# A crystal with the wanted density among crystals of two elements

The question was which of these 12 crystals of two elements has a density of 8.8 g/cm³, give or take 0.3 g/cm³. I ran the candidates one by one with MACE-MPA-0 in MACE. The table lists the mean atomic mass of each candidate. These values were known beforehand.

| candidate | mean atomic mass (u) |
|---|---|
| AgRu (NiAs type) | 104.47 |
| Zr3C2 (P6_3/mmc) | 59.54 |
| GeSn (Pmma) | 95.67 |
| TaC (rock salt) | 96.48 |
| HfSi2 (Cmcm) | 78.22 |
| VSi2 (P6_222) | 35.70 |
| Si3C (R3m) | 24.07 |
| Nb8Au (I4/mmm) | 104.47 |
| Nb7Co6 (R-3m) | 77.23 |
| Sn5Te4 (I4/mmm) | 122.66 |
| CuF2 (P2_1/c) | 33.85 |
| SnO2 (C2/m) | 50.24 |

For crystals of two elements, earlier results show a clear trend. A higher mean atomic mass usually means a higher density. So I picked candidates with that in mind.

First up was SnO2. The result was 5.8 g/cm³. The result was below the target. So I went to a higher mean atomic mass and chose Nb7Co6 (77.23 u). That gave 8.9 g/cm³. This one fits, so I stopped here.